At what share of Na replaced by Li does Na6CdCl8 (Fm-3m) reach a Debye temperature of 268.79 K, to within 3.00 K? I run PBE calculations in GPAW to answer that. I can run the calculations at 0, 66.7, 83.3 and 100 % and at no other settings.

At 100 %, the first run comes out at 308.63 K. The first run was made at an extreme of the available settings, and the value obtained was too high. Only the settings on one side therefore remain, and 83.3 % is taken next. It gives 290.22 K. From the last two runs, a linear estimate gives about 64 %. The nearest available setting is 66.7 %, and there I get 267.62 K. It falls within the tolerance, which ends the search after three runs.

You can find every run from above in this table, kept in the order in which I made them.

| share replaced (%) | elastic Debye temperature (K) |
|---|---|
| 100 | 308.63 |
| 83.3 | 290.22 |
| 66.7 | 267.62 |